Search of crystals of space group Cm for a set value of mean nearest-neighbour distance

The aim is to find which of 12 crystals of space group Cm has a mean nearest-neighbour distance of 2.6561 Å, to within 0.0300 Å. The mean nearest-neighbour distance is calculated with PET-OMat-S in UPET, one candidate at a time. The mean atomic mass of each candidate is already known and is listed below.

| candidate | mean atomic mass (u) |
|---|---|
| Ta4WMoC2N4 | 90.3 |
| IrTeS | 117.3 |
| Al2W3MoN6 | 65.5 |
| GaIn2AsP2 | 72.7 |
| Si3Ge2C | 40.3 |
| Al5InAs2P4 | 43.6 |
| MgZnO2 | 30.4 |
| Y3Al5N8 | 32.1 |
| W2MoSi5Ge | 75.2 |
| Mg2Cd2TeSe3 | 79.7 |
| Si7SnC8 | 25.7 |
| Mg3CdTe4 | 87.0 |

In earlier results for crystals of space group Cm, a larger mean nearest-neighbour distance was mostly found where the mean atomic mass was higher. This relation, limited to crystals of space group Cm, is used to select candidates. Beginning with GaIn2AsP2, the result is 2.4993 Å. Too low, so the search moves to a higher mean atomic mass. Mg3CdTe4, at 87.0 u, yields 2.8256 Å. The last two results, taken on a straight line, point to a mean atomic mass of about 79.6 u. Of those still untried, Mg2Cd2TeSe3 (79.7 u) lies closest, and it gives 2.6496 Å. The search therefore ends here, after three runs, with this crystal as the answer.